# Finding the pressure at which Al2Cd4AgIr (R3m) reaches a target density

To find the pressure that gives Al2Cd4AgIr (R3m) a density of 10.7 g/cm³ (within 0.1 g/cm³), I ran a series of PBEsol calculations in VASP 6.6.1. The set of settings is fixed at 0, 5, 10, 15 and 20 GPa, and runs outside that set are not possible.

The first calculation is at 0 GPa and yields 8.6 g/cm³. So far the result is too low, and because pressure raises the density, the search moves to 10 GPa. That run gives 9.6 g/cm³. From a straight line through the two most recent results, the target should be at about 21.0 GPa. The run at 20 GPa, as close as possible to that, gives 10.9 g/cm³. The target lies between the results at 10 GPa and 20 GPa, so the next run is at 15 GPa, between the two. It gives 10.6 g/cm³. That is within tolerance of the target, so the search stops here.